Goal: among 9 single layers, a crystal with a minimum direct gap of 2.285 eV (within 0.060 eV). Each candidate was run singly with LDA in VASP.

The mean nearest-neighbour distance of each candidate was already known from earlier calculations:

```
candidate,mean nearest-neighbour distance (Å)
Hf4Se3S5,2.5368
MgSnP2S6,2.1727
GaN,1.8231
ZrSe2,2.6591
Ba2GeSnTe4,3.0118
In2TeSe,2.7073
PtSe2,2.4881
GaP,2.2222
GaAs,2.3107
```

Previous results for single layers had shown that the minimum direct gap was mostly smaller where the mean nearest-neighbour distance was larger. This was used to pick candidates.

The search began with Ba2GeSnTe4. Result: 0.470 eV. Result too low. Moved to a smaller mean nearest-neighbour distance with GaP (2.2222 Å): 2.261 eV. That matched the target of 2.285 eV within the tolerance, and the search among crystals stopped here.